The question was which of 13 crystals that contain hafnium reaches a maximum zone-centre phonon frequency without LO shift of 587.19 cm⁻¹ within 9.00 cm⁻¹, and we answered it by calculating one candidate at a time with r2SCAN in the unnamed code. We already had the mean atomic mass of each candidate, listed here.

| candidate | mean atomic mass (u) |
|---|---|
| HfTiPb2O6 (I4mm) | 73.7 |
| ZrHfO4 (P2/c) | 55.6 |
| Hf2GeSnO8 (Immm) | 56.4 |
| ZrHfPb2O6 (P4/mmm) | 78.0 |
| HfO2 (rutile) | 70.2 |
| HfTiC2 (P4/nmm) | 62.6 |
| ZrHfO4 (P4/mmm) | 55.6 |
| HfTiPb2O6 (Amm2) | 73.7 |
| BaCaHfTiO6 (F-43m) | 50.0 |
| Hf2NbCN2 (P-3m1) | 81.7 |
| Hf2SnC (P6_3/mmc) | 121.9 |
| Hf2Ni (I4/mcm) | 138.6 |
| Zr3HfO8 (C222) | 48.3 |

Earlier results for crystals that contain hafnium show that those with a higher mean atomic mass mostly have a lower maximum zone-centre phonon frequency without LO shift, which guides the choice among these candidates.

We started with HfO2, which gives 801.11 cm⁻¹. Too high, so a higher mean atomic mass was needed next. Hf2SnC, with a mean atomic mass of 121.9 u, yields 582.24 cm⁻¹. This is within the tolerance, so the crystal sought has been found after two runs.